One of 9 crystals that contain barium is to be identified whose density of states near the Fermi level comes to 0.656 states/eV per atom, within 0.020 states/eV per atom. The candidates are calculated in turn with PBE in SIESTA.

The following table lists the candidates together with the mean atomic mass of each, already known.

| candidate | structure | mean atomic mass (u) |
|---|---|---|
| Cs2BaZrS4 | P-3m1 | 77.8 |
| BaInNi2Ge | I4mm | 88.4 |
| BaMoO3 | cubic perovskite | 56.3 |
| Ba2CuO3 | Immm | 64.4 |
| Ba2AuPtAs2 | P-6m2 | 136.1 |
| BaCaCu2O4 | Amm2 | 46.1 |
| BaSrTa2O6 | Amm2 | 68.3 |
| BaRu2PbO6 | P4/mmm | 64.3 |
| BaAlCuH6 | F-43m | 26.0 |

Earlier results for crystals that contain barium show that those with a higher mean atomic mass mostly have a higher density of states near the Fermi level. This guides the choice of the next candidate. The search begins with BaCaCu2O4. Its density of states near the Fermi level is 0.193 states/eV per atom. This is too low, so a crystal with a higher mean atomic mass is taken next: Cs2BaZrS4, with a mean atomic mass of 77.8 u. It gives 0.852 states/eV per atom. A linear estimate from the last two results puts the target near a mean atomic mass of 68.4 u. The closest remaining candidate is BaSrTa2O6, with 68.3 u, which yields 0.257 states/eV per atom. No match was found. The mean atomic mass of the wanted crystal should fall between 68.3 u and 77.8 u, judging by the results so far and the guiding rule, and no candidate left untried lies in that interval. Among the crystals computed in three runs, Cs2BaZrS4 came closest, with 0.852 states/eV per atom.